For SiC (P6_3mc), the question is which biaxial strain in the (0001) plane yields a minimum direct gap of 3.239 eV within 0.006 eV. Calculations with PBE, carried out in FLEUR MaX-R8.1, provide the answer. The structures used here had previously been relaxed with PBEsol. Calculations are available only at the following settings: -2.4, -1.6, -0.8 and 0 %.

A first calculation at 0 % gives a value of 3.349 eV.

A value that is too high at the very end of the range leaves only one direction open. The search accordingly moves to −0.8 %, where the result is 3.322 eV.

The direction was correct, though the step was not large enough. At −1.6 %, further on, the value is 3.283 eV.

A straight line through the last two runs reaches the target at about −2.50 %. The nearest available setting is −2.4 %, which gives 3.237 eV.

With the result now inside the tolerance, the search ends. It required four runs in all.